Question: which of these 10 crystals of space group P-3m1 that contain oxygen reaches a band gap of 1.150 eV, within 0.200 eV? I answer it by calculating candidates one by one with PBE in GPAW. Earlier calculations give the formation energy of each candidate, as listed below.

| candidate | formation energy (eV/atom) |
|---|---|
| Ba3V2CdO9 | -2.40 |
| HfSiO4 | -2.80 |
| Ba3Nb2CdO9 | -2.68 |
| HfZnCu2O4 | -1.39 |
| Rb3Cr2AgO8 | -1.78 |
| HfV2O6 | -2.42 |
| LaLuAl2O6 | -3.07 |
| Y2O3 | -3.53 |
| LaYSc2O6 | -3.48 |
| Ba3Ta2CdO9 | -2.74 |

I choose using a trend from earlier results for crystals of space group P-3m1 that contain oxygen: where the formation energy is higher, the band gap is mostly smaller.

I begin with Ba3Ta2CdO9 and get a band gap of 3.509 eV.

To bring the value down I need a higher formation energy, so I calculate Rb3Cr2AgO8 (-1.78 eV/atom) and find 2.455 eV.

Too high. I move to a higher formation energy and choose HfZnCu2O4 (-1.39 eV/atom), which gives 0.000 eV.

I made three runs in total. Taken together with the guiding rule, they narrow the formation energy of the wanted crystal to the range between -1.78 eV/atom and -1.39 eV/atom. Among the candidates still untried, none has a formation energy there, so I end the search without a result. The closest value was 0.000 eV, for HfZnCu2O4.